Calculations with PBE in VASP are used to find which of 8 crystals that contain carbon reaches an effective hole mass of 3.5 mₑ, within 0.1 mₑ. We go through the candidates one by one.

Earlier calculations give the minimum direct gap of each candidate. The table below lists these values.

| candidate | minimum direct gap (eV) |
|---|---|
| Y3C2I (P-3m1) | 0.34 |
| SiGePb2C4 (P3m1) | 0.30 |
| TiSiC2 (P-4m2) | 0.43 |
| MgCdB4C4 (P2/m) | 1.05 |
| Si4SnC5 (I-4m2) | 1.23 |
| Si7C (I-42m) | 0.38 |
| Ge2CO6 (C2) | 3.58 |
| Si2SnCO8 (P3) | 2.67 |

A trend from earlier results guides the choice. Among crystals that contain carbon, those whose minimum direct gap is larger mostly have an effective hole mass that is larger.

First in line is TiSiC2. The calculated effective hole mass is 1.2 mₑ.

We are below the target, so the next crystal should have a larger minimum direct gap. Si2SnCO8 fits, with 2.67 eV, and gives 2.4 mₑ.

Too low. To bring the value up, we move to a larger minimum direct gap. The next candidate is Ge2CO6 with 3.58 eV, and it gives 3.5 mₑ.

This is within the tolerance of the target, so this crystal is the one we were looking for.